**Films with (110) faces: screening by ionisation energy**

This entry searches 11 films with (110) faces for an ionisation energy of 3.1 eV within 0.1 eV. Each candidate is calculated in turn with revTPSS in VASP. The geometries were relaxed with PBE prior to these calculations. Earlier calculations give the band gap of each candidate, listed below.

| candidate | crystal structure | film | band gap (eV) |
|---|---|---|---|
| YSc2InN4(110) | – | 10 Å, In at the surface | 0.404 |
| YScInN3(110) | I4mm | 9.5 Å | 0.780 |
| InN(110) | zinc blende | 7.1 Å | 0.648 |
| HfC(110) | zinc blende | 10.7 Å | 0.256 |
| BaSrCl2F2(110) | Imma | 6.5 Å | 5.378 |
| MgSnP2(110) | I-42d | 4.2 Å | 1.658 |
| SiGe(110) | zinc blende | 7.9 Å, H-capped | 1.246 |
| InP(110) | zinc blende | 10.5 Å | 1.109 |
| YSc2In2N5(110) | I4mm | 7.0 Å | 0.446 |
| YSc2GaN4(110) | – | 10 Å, Ga at the surface | 0.292 |
| PbSe(110) | rock salt | 8.8 Å | 1.240 |

Earlier results for films with (110) faces show that those with a larger band gap mostly have a higher ionisation energy. This trend guides the choice of candidates, and it applies only to films with (110) faces.

1. The first candidate is InP(110), with an ionisation energy of 5.2 eV.
2. This is too high, so a crystal with a smaller band gap is next: HfC(110), with 0.256 eV. It gives 3.1 eV.

This crystal is the one sought, and the search ends after two runs.